Which of the films that contain barium has the wanted ionisation energy?

Consider 10 films that contain barium. Using LDA in Quantum ESPRESSO, we calculate the ionisation energy candidate by candidate until one reaches 7.06 eV within 0.10 eV. We start from structures that had already been relaxed with PBEsol.

The table below lists, for each candidate, the band gap obtained in earlier calculations.

```
candidate       crystal structure                     film  band gap (eV)
Ba2BrCl3(001)                   –   9 Å, Br at the surface            4.9
Ba2ZrS4(100)               I4/mmm                   12.3 Å            0.8
BaCl2(001)                      –   9 Å, Cl at the surface            5.1
BaSnS2(010)                     –  12 Å, Ba at the surface            1.7
BaP2C(10-10)                 R-3m                    9.0 Å            0.8
Ba2Cl3F(001)                    –    9 Å, F at the surface            4.8
BaTiSe3(11-20)               P3m1                    9.0 Å            0.8
BaSn2PbS4(010)                  –  12 Å, Pb at the surface            1.7
BaZnO2(10-10)              P3_121                   17.0 Å            2.0
Ba2ICl3(001)                    –    9 Å, I at the surface            4.1
```

Earlier results give a useful hint here. For films that contain barium, a larger band gap mostly goes together with a higher ionisation energy, so we can use the band gap of each candidate to guide the choice.

The first candidate is Ba2Cl3F(001), and its ionisation energy comes out as 6.37 eV. Since the result is too low, we choose BaCl2(001), whose band gap of 5.1 eV is larger. The calculation gives 7.06 eV. With this result the search ends, since the crystal matches the target of 7.06 eV.